A search among crystals that contain lead for a chosen volume per atom

Goal: a volume per atom of 22.90 Å³, to within 0.70 Å³. The candidates are 13 crystals that contain lead. LDA calculations in CP2K are run for one at a time. Each candidate comes with a known mean atomic mass:

| candidate | mean atomic mass (u) |
|---|---|
| SnPb3Se4 (P4/mmm) | 132.0 |
| PbS (P6_3/mmc) | 119.6 |
| PbZrO3 (cubic perovskite) | 69.3 |
| Ge3PbO8 (C2/m) | 46.1 |
| Hg3Pb2Se5 (I-4m2) | 141.1 |
| MnPbI4 (R-3m) | 128.3 |
| Pb2SeS (P4/mmm) | 131.4 |
| SnPbSe2 (P4/mmm) | 121.0 |
| Ni3Pb2Se2 (R-3m) | 106.9 |
| CuPbO2 (P4mm) | 75.7 |
| SnPbO3 (cubic perovskite) | 74.8 |
| SnPbO3 (Amm2) | 74.8 |
| Pb2SeS (Pmm2) | 131.4 |

Among crystals that contain lead, a higher mean atomic mass mostly goes with a larger volume per atom. Earlier results show this. We use it to pick the next candidate. The search begins with SnPbO3 (Amm2). It gives 13.33 Å³. That is too low. So a crystal with a higher mean atomic mass comes next: PbS, whose mean atomic mass is 119.6 u. It gives 29.98 Å³. A straight line through the last two results puts the target at a mean atomic mass of about 100.5 u. Of those left, Ni3Pb2Se2 comes nearest, at 106.9 u. It gives 17.37 Å³. After three runs, no match has turned up. The guiding rule, together with these results, places the wanted mean atomic mass between 106.9 u and 119.6 u. No candidate left to try lies inside that window. Of all the crystals computed, Ni3Pb2Se2 came nearest, with 17.37 Å³.